I want the volume per atom of YScAlN3 (Imm2) to come to 11.53 Å³, within 0.01 Å³, and I search for the strain along [001] under uniaxial stress that achieves this with PBEsol calculations in VASP 6.6.1. For this exercise, runs are possible at -1.2, 0, +1.2 and +2.4 % only.

My first run, at 0 %, gives 11.45 Å³. With the value too low, I look at what we know: stretching a crystal usually gives it more volume. This points me to +1.2 %, and that run gives 11.52 Å³. This meets the target of 11.53 Å³ within the tolerance, and the search stops.